This section traces a search for the share of Be replaced by Mg at which the maximum zone-centre vibration frequency of Be (hcp) equals 326.95 cm⁻¹, within 20.00 cm⁻¹, based on PBEsol calculations performed in VASP. No settings other than 0, 12.5, 50, 75 and 100 % were considered in the runs.

The first run, at 12.5 %, gives 610.30 cm⁻¹.

The value is too high, but with only one point the direction is unclear. A run at 50 % gives 427.33 cm⁻¹.

The last two runs, joined by a straight line, point to roughly 71 %. At 75 %, the closest setting available, the value is 321.91 cm⁻¹.

With the result now inside the tolerance, the search ends. It required three runs in all.

The following table summarizes each of the runs described above, in order of execution.

| share replaced (%) | max. vibration at Γ (cm⁻¹) |
|---|---|
| 12.5 | 610.30 |
| 50 | 427.33 |
| 75 | 321.91 |